Finding the right biaxial strain in the (001) plane for the maximum zone-centre phonon frequency without LO shift of ZnSe (rock salt)

The goal is to find the biaxial strain in the (001) plane at which the maximum zone-centre phonon frequency without LO shift of ZnSe (rock salt) comes to 49.5 cm⁻¹, give or take 7.0 cm⁻¹. The tool for this is HSE03, run in the unnamed plane-wave code. The calculations could be run only at 0, +1, +2 and +3 %.

The search begins at 0 %, which gives 37.1 cm⁻¹. The first result, from an end of the range, was too low. All remaining settings lie on one side of it. The next choice is +2 %. That run returns 94.2 cm⁻¹. The runs at 0 % and +2 % bracket the target. A run at +1 %, in between, gives 71.2 cm⁻¹. The search ends without a match. Settings 0 % and +1 % are neighbours, and the target of 49.5 cm⁻¹ lies between their results. Neither result is within the tolerance, though. The closer of the two is 0 %, at 37.1 cm⁻¹. A straight line between them would reach the target at about +0.4 %.